For AlInAg2Te4 (I-4), we vary the biaxial strain in the (001) plane until the density matches 5.63 g/cm³ within 0.01 g/cm³. All runs use PET-MAD-S 1.6 in UPET. The available settings are limited to -1.6, -0.8, 0, +0.8 and +1.6 %.

We start at 0 % and obtain 5.57 g/cm³. We know that stretching a crystal usually lowers its density. As the present value is too low, the search continues with -1.6 % and obtains 5.63 g/cm³. This lies within the tolerance of the target, and the search ends here.